Which of 12 crystals of space group Pm has a volume per atom of 14.01 Å³, within 1.00 Å³? The volume per atom is calculated for one candidate at a time with PBEsol in the unnamed plane-wave code. Known values of mean atomic mass for the candidates are as follows.

```json
[
  {"candidate": "GaIn3N4", "mean atomic mass (u)": 58.8},
  {"candidate": "CsI", "mean atomic mass (u)": 129.9},
  {"candidate": "Sr", "mean atomic mass (u)": 87.6},
  {"candidate": "Hf8Si15", "mean atomic mass (u)": 80.4},
  {"candidate": "Al", "mean atomic mass (u)": 27.0},
  {"candidate": "GaAl3N4", "mean atomic mass (u)": 25.8},
  {"candidate": "TiSi", "mean atomic mass (u)": 38.0},
  {"candidate": "Ti3MoB4", "mean atomic mass (u)": 35.3},
  {"candidate": "Ga3AlN4", "mean atomic mass (u)": 36.5},
  {"candidate": "Ga3InN4", "mean atomic mass (u)": 47.5},
  {"candidate": "Al3InN4", "mean atomic mass (u)": 31.5},
  {"candidate": "SrO", "mean atomic mass (u)": 51.8}
]
```

The choice is guided by earlier results for crystals of space group Pm, in which the volume per atom is mostly larger where the mean atomic mass is higher.

1. For Sr, the first candidate, the volume per atom comes out as 51.45 Å³.
2. Too high, so the search turns to a lower mean atomic mass, choosing GaAl3N4 (25.8 u), which gives 10.69 Å³.
3. A straight line through the last two results puts the target at a mean atomic mass of about 30.8 u. Of those left, Al3InN4 comes nearest (31.5 u) and gives 11.61 Å³.
4. Too low, so the search turns to a higher mean atomic mass, choosing Ga3AlN4 (36.5 u), which gives 11.15 Å³.
5. Contrary to the rule of thumb, Ga3AlN4 departs further from the target, showing that mean atomic mass does not decide alone. Since the value is too low, TiSi follows, with its higher mean atomic mass of 38.0 u. The result is 14.50 Å³.

This crystal is therefore the one sought, and the search ends.